Reaching a target lattice parameter c in Si2SnC (R3m) by varying the pressure

Which pressure gives Si2SnC (R3m) a lattice parameter c of 23.9665 Å, within 0.0600 Å? We find out by calculation with rev-vdW-DF2 in VASP. Runs are available only at 0, 2, 4 and 8 GPa.

First run: at 0 GPa, the result is 24.8012 Å. At this point the value is too high. A known fact helps here: pressure usually shortens the lattice parameters. It points the search toward 4 GPa. The value for 4 GPa is 24.0018 Å. This falls within the tolerance. No further runs are needed.